## The strain along [0001] under uniaxial stress at which ErSi2 (P6/mmm) attains a chosen volume per atom

We ask at which strain along [0001] under uniaxial stress the volume per atom of ErSi2 (P6/mmm) reaches 18.67 Å³, within 0.02 Å³, and answer this with MACE-MPA-0 calculations in MACE. Runs are available at -2, -1, 0, +1 and +2 % and at no other settings.

Beginning at 0 %, we find 18.80 Å³. The value so far is too high. Since stretching a crystal usually gives it more volume, the next run moved to -2 %, which gave 18.57 Å³. The linear estimate based on the last two runs is about -1.1 %. Running at -1 %, the nearest setting on offer, gives 18.68 Å³. This is close enough to 18.67 Å³ to satisfy the tolerance, and the search stops at this point.